We want the biaxial strain in the (001) plane at which CdHgSeS (Ima2) has a volume per atom of 27.636 Å³, within 0.020 Å³. The calculations for this are done with r2SCAN in VASP. We can only run the calculations at the following settings: 0, +1, +2 and +3 %. Values in between are not available.

The first run, at 0 %, gives 27.503 Å³. The value so far is too low. Since stretching a crystal usually gives it more volume, the next run uses +2 %, and it gives 27.734 Å³. A straight line through the last two runs reaches the target at about +1.2 %. The nearest setting available is +1 %, and it gives 27.630 Å³. This result is within the tolerance, and we are done after three runs.

Below you will find all of the runs above, listed in the order in which they were done.

```
strain (%)  volume per atom (Å³)
0                         27.503
2                         27.734
1                         27.630
```